Among 10 films that contain gallium, a crystal with a surface energy of 0.91 J/m², within 0.03 J/m², is sought. Calculations with SevenNet-l3i5 in SevenNet are carried out for one candidate after another.

The mean nearest-neighbour distance of each candidate, known from earlier calculations, is listed in the following table.

\begin{tabular}{lrrr}
\hline
candidate & crystal structure & film & mean nearest-neighbour distance (Å) \\
\hline
Al2GaAsP2(100) & Imm2 & 11.7 Å & 2.37 \\
GaAl3As4(010) & Cm & 9.9 Å & 2.46 \\
Li2Ga2Se3S(010) & Cm & 7.9 Å & 2.36 \\
Al2Ga2PN3(110) & Fmm2 & 7.2 Å & 1.90 \\
GaInAs2(11-20) & P3m1 & 10.5 Å & 2.52 \\
AlGa2As2P(11-20) & P3m1 & 6.0 Å & 2.41 \\
SrAl2GaAs(11-20) & P3m1 & 4.2 Å & 2.64 \\
GaCo2As(001) & P2\_1 & 4.7 Å & 2.32 \\
Al2Ga3As5(010) & Cm & 8.1 Å & 2.46 \\
ScGaO3(11-20) & R-3 & 7.8 Å & 1.95 \\
\hline
\end{tabular}

In the earlier results for films that contain gallium, the surface energy was mostly lower for crystals whose mean nearest-neighbour distance is larger. This trend guided the order in which candidates were examined.

For the first candidate, ScGaO3(11-20), a value of 1.21 J/m² is found. With the result too high, Li2Ga2Se3S(010) is taken next, as its mean nearest-neighbour distance of 2.36 Å is larger. It gives 0.17 J/m². A crystal with a smaller mean nearest-neighbour distance is required, as the last value is too low. GaCo2As(001), whose mean nearest-neighbour distance is 2.32 Å, yields 0.92 J/m². The target 0.91 J/m² is thereby met, so this crystal was taken as the one looked for.